ZnO (wurtzite): share of Zn replaced by Mg needed for a given lattice parameter c

Target: lattice parameter c of 5.18 Å for ZnO (wurtzite), within 0.01 Å. Setting to vary: share of Zn replaced by Mg. Calculations with PBE in Quantum ESPRESSO 7.5. Settings are limited to 0, 25, 50, 75 and 100 %. Other values cannot be run.

First run at 25 %: 5.26 Å.

Value too high so far. Direction unknown, so tried 0 %. Got 5.30 Å.

From a straight line through the last two results: about 75 %. Nearest setting, 75 %, gives 5.18 Å.

This meets the target of 5.18 Å. Done after three runs.